This brief seeks the biaxial strain in the (0001) plane that brings the mean nearest-neighbour distance of Sb (R-3m) to 2.9152 Å within 0.0020 Å, using PBEsol in VASP. Only the following settings can be calculated: -2, -1, 0, +1 and +2 %.

First run: 2.9324 Å at 0 %. -1 % is chosen next because the value is too high and stretching a crystal usually moves its atoms apart. It gives 2.9215 Å. By a linear estimate the target lies at about -1.6 %. The nearest setting is -2 %, and it returns 2.9157 Å. This is within the tolerance, so the search ends.

All runs described above are listed below in the order in which they were carried out.

| strain (%) | mean nearest-neighbour distance (Å) |
|---|---|
| 0 | 2.9324 |
| -1 | 2.9215 |
| -2 | 2.9157 |